**The strain along [010] under uniaxial stress that gives Si2GeN4 (Pm) a chosen band gap**

The aim is to find the strain along [010] under uniaxial stress at which the band gap of Si2GeN4 (Pm) reaches 3.919 eV, within 0.006 eV. Calculations with PBE in VASP 6.6.1 answer this. Structural relaxation was done separately, using LDA. Runs were possible only at the settings -2, -1, 0, +1 and +2 %.

We begin at 0 %. The result is 3.824 eV. The value is too low. A single run cannot show the trend, so we also run at +2 %. That gives 3.617 eV. By a linear estimate, the target lies at roughly -0.9 %. The run is made at -1 %, the nearest available setting. It returns 3.906 eV. The last change helped but was not enough. The next setting is -2 %, which gives 3.935 eV. The search ends without a match. The target of 3.919 eV lies between the results for -2 % and -1 %. Neither result is within the tolerance. The best available setting is -1 %, which gives 3.906 eV. Linear interpolation places the target near -1.4 %.